**Density of La2SnPbO6 (R-3) as a function of biaxial strain in the (0001) plane**

The task: find the biaxial strain in the (0001) plane at which the density of La2SnPbO6 (R-3) comes to 6.991 g/cm³, within 0.010 g/cm³. The runs use MACE-MPA-0+D3(BJ) in MACE. For this search, the available settings are -1, 0, +1 and +2 %. Values in between cannot be calculated.

First try: +1 %. This gives 7.078 g/cm³. Here the result is too high. It is known that stretching a crystal usually lowers its density. Following this, we try +2 %. It yields 6.988 g/cm³. That is close enough to 6.991 g/cm³. The search stops after two runs.